## Which pressure gives AlInAs2 (P-4m2) the wanted mean nearest-neighbour distance

The goal is the pressure at which AlInAs2 (P-4m2) has a mean nearest-neighbour distance of 2.4873 Å, to within 0.0010 Å. Runs use PBEsol in VASP. Settings available for runs: 0, 0.5, 1 and 2 GPa. Intermediate values are not covered.

The search begins at 0 GPa, with a result of 2.5122 Å.

So far the result is too high. It is known that pressure usually brings the atoms closer together, so 1 GPa is the next setting to try. It gives 2.4993 Å.

From a linear estimate the target lies at about 1.93 GPa. Running at the nearest setting, 2 GPa, yields 2.4872 Å.

With this result inside the tolerance, the search is complete.

The table below lists all runs described above, in the order in which they were made.

```
pressure (GPa)  mean nearest-neighbour distance (Å)
0                                            2.5122
1                                            2.4993
2                                            2.4872
```